Calculations with mBJ in VASP were used to find, among 15 crystals of three elements, one whose effective electron mass is 0.521 mₑ, within 0.030 mₑ. One candidate was calculated at a time. Structural relaxation had been carried out beforehand with PBE.

The table below gives the minimum direct gap for each candidate, as obtained in earlier calculations.

```
candidate	structure	minimum direct gap (eV)
RbBiO2	R-3m	2.63
ScInO3	Cm	4.07
Hg2B2O5	P-1	4.17
K2SiO3	C2/c	5.32
Tl6TeO6	R-3	2.30
Al3SbAs2	P3m1	1.31
K2LiSb	Cmcm	1.97
Mg3N2O8	P2_1/c	7.74
KNbS3	R3m	1.73
Zn2TeSe	P3m1	1.71
ScInSe3	P6_3/mmc	0.85
NaReO4	I4_1/a	4.82
HfSn3S8	R-3m	1.62
Y2Mg3As4	P-43m	2.17
AlGaS3	R3c	2.52
```

For crystals of three elements, a larger minimum direct gap has been found in earlier results to go mostly with a larger effective electron mass. The choice was guided by this.

1. The first calculation was done for K2LiSb and gave an effective electron mass of 0.266 mₑ.
2. To bring the result up, Tl6TeO6 was taken next, as its minimum direct gap of 2.30 eV is larger. It gave 0.566 mₑ.
3. To bring the result down, Y2Mg3As4 was taken next, as its minimum direct gap of 2.17 eV is smaller. It gave 0.501 mₑ.

With this value the target of 0.521 mₑ is reached within the tolerance, and this crystal was taken as the answer after three runs.